A search was made for the biaxial strain in the (0001) plane at which the lattice thermal conductivity at 300 K of ZnS (wurtzite) equals 40.95 W/(m K) to within 0.30 W/(m K), using PET-OMAD-S as implemented in UPET 0.3.1. Calculations are available only at -0.75, 0, +0.75 and +1.5 %, so the search is confined to these settings.

A first run at −0.75 % produces 41.76 W/(m K).
With the first run placed at one end of the range of settings and its result too high, the remaining candidates all lay on one side, and the following run, at +0.75 %, gave 38.26 W/(m K).
Between −0.75 % and +0.75 % the value passes through the target, so 0 % is chosen next. It gives 40.25 W/(m K).
Between −0.75 % and 0 %, two adjacent settings among those available, the result passes through the target of 40.95 W/(m K) without either one falling within the tolerance. Of these, 0 % is closer, at 40.25 W/(m K), and linear interpolation suggests the target would be met at about −0.35 %.